Let's find a crystal among 12 crystals that contain lead whose minimum direct gap is 1.980 eV, within 0.070 eV. We run ABINIT 10.8.3 with revPBE on one candidate at a time. These calculations use structures that were relaxed with a different method, PBE.

To guide the choice we have the mean atomic mass for all candidates, as listed here.

<table>
<tr><th>candidate</th><th>structure</th><th>mean atomic mass (u)</th></tr>
<tr><td>ZnPb4Te3S2</td><td>Cm</td><td>134</td></tr>
<tr><td>CdPbS2</td><td>P3m1</td><td>96</td></tr>
<tr><td>HfTiPb2O6</td><td>P4mm</td><td>74</td></tr>
<tr><td>CdPbTe2</td><td>P3m1</td><td>144</td></tr>
<tr><td>NbInPb2O6</td><td>Amm2</td><td>72</td></tr>
<tr><td>HfTiPb2O6</td><td>R3m</td><td>74</td></tr>
<tr><td>HfPbO3</td><td>Amm2</td><td>87</td></tr>
<tr><td>HfPbO3</td><td>cubic perovskite</td><td>87</td></tr>
<tr><td>PbZrO3</td><td>Amm2</td><td>69</td></tr>
<tr><td>HfTiPb2O6</td><td>Pmm2</td><td>74</td></tr>
<tr><td>Cd3Pb2TeSe4</td><td>Cm</td><td>120</td></tr>
<tr><td>SrTi2PbO6</td><td>Fm-3m</td><td>49</td></tr>
</table>

To choose the next candidate, we lean on earlier results for crystals that contain lead, which show that those with a higher mean atomic mass mostly have a smaller minimum direct gap.

First up is HfPbO3 (cubic perovskite), with a minimum direct gap of 2.581 eV. Too high. Cd3Pb2TeSe4, whose mean atomic mass is 120 u, is higher in mean atomic mass and gives 1.245 eV. The linear estimate from the last two results is a mean atomic mass of about 102 u. We take CdPbS2 (96 u), the closest one left, and get 1.991 eV. This is the one, so we stop the search here.